At which strain along [100] under uniaxial stress does the transverse strain of AlBP2 (P-4m2) reach -0.332 %, within 0.030 %? We answer this with PBE+D3 calculations in VASP. We can run calculations only at -2, -1, +1 and +2 %.

A first run at -1 % returns 0.161 %. The value so far is too high. Since a crystal that is stretched in one direction usually shrinks across it, the search moves to +1 %, which gives -0.163 %. A straight line through the two latest results meets the target near +2.0 %, so the next run uses +2 % and returns -0.328 %. The result matches the target of -0.332 % within the tolerance, and the search stops after three runs.